The mean nearest-neighbour distance of Fe3NiN (Pm-3m) as a function of pressure

The study seeks the pressure at which Fe3NiN (Pm-3m) has a mean nearest-neighbour distance of 2.021 Å, within 0.001 Å. We run MACE-MPA-0 in MACE to find it. Runs are available at 0, 1.5, 3, 4.5 and 6 GPa and at no other setting.

Our first run uses 4.5 GPa and returns 2.015 Å.

It is known that pressure usually brings the atoms closer together. As the present result is too low, the search continues with 1.5 GPa and finds 2.024 Å.

The linear estimate from the last two runs points to about 2.5 GPa, so we run at 3 GPa, the closest available setting. It yields 2.019 Å.

Between 1.5 GPa and 3 GPa, two adjacent settings, the result passes through 2.021 Å. Neither setting comes within the tolerance, and the search ends here. 3 GPa lies closest with 2.019 Å. A straight line through both results meets the target at about 2.4 GPa.

We collect all runs in the following table, in the order in which they are made.

```
pressure (GPa)  mean nearest-neighbour distance (Å)
4.5                                           2.015
1.5                                           2.024
3                                             2.019
```